The density of MnSO4 (Cmcm) is to be brought to 3.563 g/cm³, within 0.006 g/cm³, by choosing the biaxial strain in the (001) plane. PBEsol calculations in the unnamed plane-wave code are used. Runs can be made at -3.6, -2.4, -1.2 and 0 % only.

The first run is made at 0 %. The result is 3.478 g/cm³. So far the value was too low. The search moved to −1.2 % because stretching a crystal usually lowers its density. This run gave 3.518 g/cm³. A straight line through the last two runs reaches the target at about −2.6 %. The nearest available setting is −2.4 %. It gives 3.559 g/cm³. The result lies within the tolerance. No further runs were needed.